# Finding the biaxial strain in the (001) plane that gives ScAlO3 (Pnma) the right maximum zone-centre phonon frequency without LO shift

To settle which biaxial strain in the (001) plane yields a maximum zone-centre phonon frequency without LO shift of 710.4 cm⁻¹ for ScAlO3 (Pnma), within 3.0 cm⁻¹, a series of PBE calculations was run in VASP. Because runs can only be performed at -2.4, -1.2, 0, +1.2 and +2.4 %, the question comes down to choosing among these settings.

The first run, at 0 %, gives 690.8 cm⁻¹. Too low, then. With just one result there is no telling which way to turn, so the search tries +1.2 % next and obtains 673.3 cm⁻¹. Fitting a straight line to the last two points puts the target near −1.3 %. At −1.2 %, the nearest setting available, the result is 709.6 cm⁻¹. This is within the tolerance of the target value, so no further runs are needed.

The following table brings all of the runs together, keeping the order in which they were done.

```
strain (%),"max. phonon at Γ, no LO shift (cm⁻¹)"
0,690.8
1.2,673.3
-1.2,709.6
```